This section finds the biaxial strain in the (010) plane that gives TiTaNbN3 (Imm2) a density of 9.52 g/cm³, within 0.03 g/cm³. All runs used LDA as implemented in SIESTA. Only 0, +1.2, +2.4 and +3.6 % are available as settings for the runs.

The first run, at 0 %, gives 10.08 g/cm³. It is known that stretching a crystal usually lowers its density. The result so far was too high, so the next setting was +2.4 %. This gave 9.69 g/cm³. A straight line through the last two runs reaches the target at about +3.4 %. The nearest available setting is +3.6 %, which gives 9.52 g/cm³. This is within the tolerance, and the search ends.